**A survey of sheets that contain sulfur for a prescribed minimum direct gap**

Which of 12 sheets that contain sulfur has a minimum direct gap of 1.33 eV, to within 0.05 eV? To answer this, the minimum direct gap is calculated with LDA in CP2K for one candidate at a time.

The mean nearest-neighbour distance of each candidate is known from earlier calculations and is listed below.

```
candidate                     form  mean nearest-neighbour distance (Å)
Ge2Sb2S5              single layer                               2.6402
TiSn2Se2S4            single layer                               2.4848
Sn2SeS                single layer                               2.6046
Ga2SeS      turned 180°, Se over S                               2.3764
ScSnSbS4              single layer                               2.6372
AlBiS3                    2 layers                               2.4058
ZrSnSe3S                  2 layers                               2.6020
Mo4Te2SeS5            single layer                               2.4433
BiSb3Te3S3                2 layers                               2.8400
ZrPbS2F2              single layer                               2.3822
Sc2TeSeS              single layer                               2.6064
SnS2                      5 layers                               2.5547
```

Previous results for sheets that contain sulfur indicate that the minimum direct gap is mostly smaller where the mean nearest-neighbour distance is larger. This relation informs the selection.

ScSnSbS4 is calculated first and gives 0.99 eV. This result is too low, so a crystal with a smaller mean nearest-neighbour distance is taken next: SnS2, with a mean nearest-neighbour distance of 2.5547 Å. It gives 1.36 eV. The result matches the target of 1.33 eV, so this crystal is the one sought.